Our aim was to tune the pressure until the band gap of La2HfPbO6 (R-3) came within 0.02 eV of 2.21 eV. All runs were done in VASP 6.6.1 with PBE. For the crystal structures we relied on a previous relaxation done with r2SCAN. Our choice was restricted to the settings we could actually run, which were 0, 1.5, 3 and 6 GPa.

We started at 0 GPa and got 2.39 eV. The value from the first run, at the extreme setting, was too high. With only one direction left to go, we moved on to 3 GPa. This run gave 2.20 eV.

That lies within the tolerance of the target, so no more runs are needed. If we interpolate between our runs, the value would be exactly 2.21 eV at roughly 2.84 GPa.